# Tuning the density of AlFeCo2 (Heusler) by share of Al replaced by In

The aim was to find the share of Al replaced by In at which the density of AlFeCo2 (Heusler) reached 7.45 g/cm³, within 0.10 g/cm³. This was done with PBEsol calculations in the unnamed plane-wave code. Only the settings 0, 33.3, 66.7 and 100 % were available for the runs.

The search began at 33.3 %, which gave 8.17 g/cm³. The value was too high. Since one run alone did not show which way to go, a second run followed at 100 %, giving 9.41 g/cm³. Since the last step had led away from the target, the search turned to the other side, to 0 %, which gave 7.48 g/cm³. That value was close enough to 7.45 g/cm³, and no further runs were made. In total the search took three runs.